Which of 9 crystals that contain hafnium has a formation energy of -2.37 eV/atom, within 0.08 eV/atom? To find out, we calculate the formation energy of one candidate after another with r2SCAN in VASP. The table below gives the mean nearest-neighbour distance of the candidates, as obtained in earlier calculations.

| candidate | mean nearest-neighbour distance (Å) |
|---|---|
| HfTiAsC (P3m1) | 2.34 |
| HfGeSn2O8 (Cmm2) | 1.97 |
| Hf2Ta3N5 (Amm2) | 2.23 |
| Mg4HfSiO8 (F-43m) | 1.87 |
| HfNi4P2 (P4_2/mnm) | 2.29 |
| HfMoTe2Se2 (P2/m) | 2.66 |
| HfAlGaMoO8 (Cm) | 1.85 |
| HfTaGe (I4/mmm) | 2.75 |
| Hf2GeC (Imm2) | 2.34 |

Earlier results for crystals that contain hafnium show that those with a larger mean nearest-neighbour distance mostly have a higher formation energy. This guides the choice of the next candidate.

The search begins with Hf2Ta3N5. Its calculated formation energy is -1.41 eV/atom. To bring the value down, we go to a smaller mean nearest-neighbour distance. The candidate HfGeSn2O8, at 1.97 Å, gives -2.34 eV/atom. It matches the target of -2.37 eV/atom within the tolerance, and the search stops after two runs.